We look for the thickness of a film with (11-20) faces that brings the density of states near the Fermi level of HfWN2 (P-6m2) to 0.617 states/eV per atom, to within 0.020 states/eV per atom, calculating with r2SCAN in the unnamed code. Calculations were possible only at 4.4, 5.8, 7.3 and 8.7 Å.

Our first run is at 8.7 Å, and it comes out at 0.459 states/eV per atom. Because the starting setting was already at the edge of the range, a result that is too low leaves the search with only one direction to move in. Trying 7.3 Å next gives 0.540 states/eV per atom. That moved in the right direction, though not far enough. The next run is further on, at 5.8 Å, with 0.612 states/eV per atom. With this result inside the tolerance, we can stop the search.